We search 14 crystals of three elements for an entropy at 298 K of 35 J/(K·mol of atoms), within 1 J/(K·mol of atoms), calculating one candidate after another with PET-OMAD-S as implemented in UPET 0.3.1.

The volume per atom of every candidate is already known from earlier calculations. The table below collects these values.

\begin{tabular}{lr}
\hline
candidate & volume per atom (Å³) \\
\hline
Ga2InP3 (Imm2) & 21.76 \\
YScSb2 (P4/mmm) & 26.66 \\
GaInP2 (P-4m2) & 22.67 \\
Zr3TiC4 (Pm-3m) & 12.09 \\
Ga2SbAs (P3m1) & 25.56 \\
GaAl3N4 (P-4m2) & 10.71 \\
Cd2TeSe (R3m) & 31.12 \\
HfTi2C3 (I4/mmm) & 10.80 \\
Y3PbC (Pm-3m) & 22.91 \\
Li2AlPt (F-43m) & 13.44 \\
TiAlRu2 (Heusler) & 13.62 \\
AlIn3As4 (I-42m) & 26.78 \\
ZrTaN2 (P-3m1) & 11.36 \\
TaNbMo2 (Cmmm) & 16.33 \\
\hline
\end{tabular}

Among crystals of three elements, earlier results indicate that the volume per atom and the entropy at 298 K tend to rise together. This is used to guide the choice. The first candidate is YScSb2, with an entropy at 298 K of 38 J/(K·mol of atoms). Too high, so a smaller volume per atom is called for. The next choice is Ga2SbAs, at 25.56 Å³, and it yields 37 J/(K·mol of atoms). The last result is too high, which points to a crystal with a smaller volume per atom. For Y3PbC, with 22.91 Å³, we get 35 J/(K·mol of atoms). That makes it the crystal the search was after, and it ends after three runs.